For MgCdSn2O6 (R3), the biaxial strain in the (0001) plane is sought at which the density equals 6.368 g/cm³ within 0.006 g/cm³. The search uses SevenNet-0+D3(BJ) as implemented in SevenNet 0.13.0. Only the settings -1, -0.5, 0, +0.5 and +1 % are available for these runs.

The first run, at 0 %, gives 6.340 g/cm³.

The value so far is too low. Since stretching a crystal usually lowers its density, the next setting lies on the side this indicates, and −1 % gives 6.401 g/cm³.

Fitting a straight line to the last two results puts the target at roughly −0.46 %. The closest setting that can be used is −0.5 %, and it gives 6.370 g/cm³.

The result is within tolerance, which concludes the search.